For Si7Ge (P-43m), we seek the biaxial strain in the (001) plane at which the mean nearest-neighbour distance equals 2.3648 Å within 0.0020 Å, using PBE calculations in the unnamed code. For reference, the available settings are -3.6, -2.4, -1.2 and 0 %, and no others.

Starting at 0 %, the calculation gives 2.3775 Å.

The value so far is too high. Since stretching a crystal usually moves its atoms apart, the next run moves to -2.4 %, which gives 2.3538 Å.

From the last two runs, a linear estimate gives roughly -1.3 %. The next run is at -1.2 %, the nearest available setting, with a result of 2.3656 Å.

That is close enough to the target of 2.3648 Å, and the search stops here.